**The strain along [0001] under uniaxial stress at which SiC (wurtzite) reaches a target mean nearest-neighbour distance**

At which strain along [0001] under uniaxial stress does SiC (wurtzite) have a mean nearest-neighbour distance of 1.8646 Å, within 0.0010 Å? We answer this question with LDA calculations in CP2K 2026.2. Our runs are limited to the settings -2.4, -1.2, 0, +1.2 and +2.4 %.

We begin with a run at 0 %, which gives 1.8675 Å. So far the result is too high. We know that stretching a crystal usually moves its atoms apart. This points to -1.2 %, which yields 1.8644 Å. The result falls within the tolerance, so no further run is needed. If we interpolate between the runs, we find that exactly 1.8646 Å lies at about -1.12 %.